Our goal: tune the biaxial strain in the (010) plane until the density of GaCuTeS (I2_12_12_1) comes to 5.467 g/cm³, to within 0.007 g/cm³. Each run is a PET-OMAD-S calculation done in UPET. Keep in mind that runs are possible only at -2.4, -1.6, -0.8 and 0 %, and at no other setting.

We begin at -2.4 %, which gives 5.562 g/cm³.

The value so far is too high. We know that stretching a crystal usually lowers its density, so the next setting should be on the side this points to. That is -0.8 %, and it gives 5.488 g/cm³.

If we draw a straight line through the last two points, it hits the target near -0.35 %. So we run at 0 %, the closest available setting, and get 5.453 g/cm³.

The target lies between the results for -0.8 % and 0 %, which are neighbouring settings, but neither result is within the tolerance. The closest is 0 %, with 5.453 g/cm³. A straight line between the two results reaches 5.467 g/cm³ at about -0.32 %.